Looking for the uniaxial strain along z that gives Al2CdS4 (I-4) a volume per atom of 22.04 Å³ (within 0.03 Å³). Using PBEsol in the unnamed plane-wave code. We can compute at -3, -2.25, -1.5, -0.75 and 0 % and at no other settings.

Initial setting 0 %. Got 22.11 Å³.

So far the value is too high. We know that stretching a crystal usually gives it more volume. That points to -1.5 %, which gives 21.78 Å³.

Target lies between the results at -1.5 % and 0 %. Next: -0.75 %, in between. It gives 21.94 Å³.

The search ends here. The results for -0.75 % and 0 % bracket 22.04 Å³, but both miss the tolerance. 0 % comes closest with 22.11 Å³. A line through the two results hits 22.04 Å³ near -0.31 %.